Target: an elastic constant C44 of 14.5 GPa, within 0.9 GPa, among 10 crystals of space group P6_3mc that contain sulfur. Method: PBEsol in VASP, one candidate per run.

Before the search starts, the formation energy of the candidates is already available from earlier calculations. The values are collected here.

```
candidate  formation energy (eV/atom)
HgS                             -0.17
MgHgS2                          -0.78
Hg2SeS                          -0.18
ZnBeS2                          -0.90
CdS                             -0.62
ZnS                             -0.81
BeHgS2                          -0.49
Sc2SeSO                         -2.34
LiCSN                           -0.35
CdHgS2                          -0.39
```

The choice of candidates is guided by a trend seen in earlier results for crystals of space group P6_3mc that contain sulfur: where the formation energy is higher, the elastic constant C44 is mostly lower.

The first candidate is Hg2SeS, with an elastic constant C44 of 12.2 GPa.

The value is too low. We move to a lower formation energy and take LiCSN (-0.35 eV/atom), which gives 3.3 GPa.

LiCSN takes the value further from the target, not closer, which shows that the formation energy is only part of the picture. The search carries on. Since the value is too low, the next crystal should have a lower formation energy. The choice is ZnBeS2, at -0.90 eV/atom, and it yields 38.9 GPa.

Assuming a linear relation through the last two results, the target corresponds to a formation energy of about -0.52 eV/atom. The remaining candidate closest to this is BeHgS2, with a formation energy of -0.49 eV/atom, and it yields 27.5 GPa.

Since the value is too high, the next crystal should have a higher formation energy. The choice is CdHgS2, at -0.39 eV/atom, and it yields 13.7 GPa.

That is within the tolerance, so this is the crystal the search was meant to find.